At which biaxial strain in the (001) plane does the density of WMoSi4 (P2) reach 8.200 g/cm³, within 0.020 g/cm³? Calculations with PBEsol in GPAW answer this. The choice is limited to -2.4, -1.6, -0.8 and 0 %, since runs are possible only there.

A first run at 0 % yields 8.152 g/cm³. The value so far is too low. Since stretching a crystal usually lowers its density, the next setting is -1.6 %, which gives 8.345 g/cm³. The target lies between the results at -1.6 % and 0 %, so the next run is at -0.8 %, between them. It gives 8.249 g/cm³. The search ends without a match. Settings -0.8 % and 0 % are neighbours whose results enclose 8.200 g/cm³, yet both miss the tolerance. The best available is 0 % (8.152 g/cm³), and interpolating between the two gives about -0.40 %.

All runs described above are collected here in order.

| strain (%) | density (g/cm³) |
|---|---|
| 0 | 8.152 |
| -1.6 | 8.345 |
| -0.8 | 8.249 |